Screening chlorine-doped crystals for a given maximum gap near the Fermi level

To find which of 9 chlorine-doped crystals has a maximum gap near the Fermi level within 0.070 eV of 1.267 eV, I calculated the candidates in turn with r2SCAN, using the unnamed plane-wave code.

Here is the distance to the site's neighbours for each candidate, taken from earlier calculations:

| candidate | crystal structure | defect | mean distance to neighbours (Å) |
|---|---|---|---|
| InBO3 | R-3c | Cl-doped, cell of 40 atoms | 1.852 |
| ZnO | wurtzite | Cl-doped, cell of 36 atoms | 2.401 |
| CdAg2SiS4 | Pmn2_1 | Cl-doped, cell of 32 atoms | 2.126 |
| Zn2GaAgSe4 | I-42m | Cl-doped, cell of 32 atoms | 2.659 |
| SiN2 | Pa-3 | Cl-doped, cell of 48 atoms | 2.096 |
| CuInS2 | I-42d | Cl-doped, cell of 32 atoms | 2.759 |
| Zn3CdTe2SeS | Cm | Cl-doped, cell of 32 atoms | 2.775 |
| ZnAlNO | Pmc2_1 | Cl-doped, cell of 32 atoms | 2.316 |
| AlAgTe2 | I-42d | Cl-doped, cell of 32 atoms | 2.920 |

Among chlorine-doped crystals, a larger distance to the site's neighbours has mostly gone with a smaller maximum gap near the Fermi level in earlier results. I let that steer which candidate to try.

For Cl-doped Zn2GaAgSe4, my first calculation, I got 1.015 eV. Too low. Next I took Cl-doped ZnO, whose distance to the site's neighbours is smaller (2.401 Å), and got 1.236 eV. So this one fits, and I did not need to look further.